The strain along [110] under uniaxial stress at which AlN (rock salt) attains a specified mean nearest-neighbour distance

This brief records a search for the strain along [110] under uniaxial stress that brings the mean nearest-neighbour distance of AlN (rock salt) to 2.0192 Å, to within 0.0020 Å, using PET-MAD-S 1.6 as implemented in UPET 0.3.1. Only the settings -3, -2, -1 and 0 % are accessible to the calculations.

The run at −3 % returns 1.9852 Å. At this stage the result is too low. It is known that stretching a crystal usually moves its atoms apart. The search therefore moves to −1 %, where the value is 2.0077 Å. A straight line through the last two runs reaches the target at about 0.0 %. The nearest available setting, 0 %, gives 2.0194 Å. This lies within the tolerance, and the search ends here.